To find out which pressure gives MgZnO2 (R3m) a lattice parameter a of 3.254 Å, within 0.003 Å, we carry out a series of PBE calculations in CP2K 2026.2. Calculations are available only at the following settings: 0, 2, 4, 6 and 8 GPa.

We begin at 0 GPa and obtain 3.286 Å. The value so far is too high. Since pressure usually shortens the lattice parameters, the next setting to try is 4 GPa, which gives 3.252 Å. With that, the target is met within the tolerance, and the search ends. An interpolation between the runs places the exact value of 3.254 Å at roughly 3.76 GPa.